The aim is to find the strain along [1-100] under uniaxial stress at which the volume per atom of AuSn (NiAs type) reaches 23.248 Å³, to within 0.009 Å³. The volume per atom is calculated with PBEsol in CP2K. Calculations are available only at the following settings: -2, -1, 0, +1 and +2 %.

The first run, at +2 %, gives 23.345 Å³. The next run uses +1 % and gives 23.311 Å³. This choice follows from the value so far being too high, since stretching a crystal usually gives it more volume.

A linear estimate from the last two runs puts the target at about -0.9 %. The closest setting available is -1 %, and it gives 23.227 Å³. The target lies between the results at -1 % and +1 %, so the next run is at 0 %, between the two. It gives 23.273 Å³. Neither -1 % nor 0 %, which are neighbouring settings, gives a result within the tolerance, although the target of 23.248 Å³ lies between their values. The better of the pair is -1 %, giving 23.227 Å³. Interpolating linearly, the target would be met at about -0.5 %.